The aim is to find the biaxial strain in the (100) plane at which the density of Ti3TaSi4 (Pmmm) reaches 6.004 g/cm³, within 0.004 g/cm³. Calculations with PET-OMat-S in UPET 0.3.1 are used to answer this. Calculations are available only at the settings -0.5, 0, +0.5 and +1 %.

The search begins at −0.5 %, where the result is 6.061 g/cm³. The value so far is too high. Since stretching a crystal usually lowers its density, the next run used +0.5 %, which gave 6.002 g/cm³. The result falls within the tolerance, which ends the search after two runs. Exactly 6.004 g/cm³ would correspond, by interpolation between the runs, to about +0.466 %.